This search targets a lattice parameter c of 7.312 Å (within 0.020 Å) for In2AsP (Cm), varying the share of In replaced by Al. All runs use r2SCAN in GPAW. Runs can be performed at 0, 16.7, 66.7, 83.3 and 100 %, but not at any intermediate setting.

A first run at 16.7 % gives 7.262 Å. The value is below the target. A second run at 83.3 % is needed to find the direction, and gives 6.918 Å.

Fitting a straight line to the last two runs gives about 7 %. Running at 0 %, the nearest setting, yields 7.344 Å. Between the neighbouring settings 0 % and 16.7 % the result passes through 7.312 Å, yet neither run falls within the tolerance. Of the two, 0 % is closer, giving 7.344 Å. Interpolating linearly, we expect the target at roughly 7 %.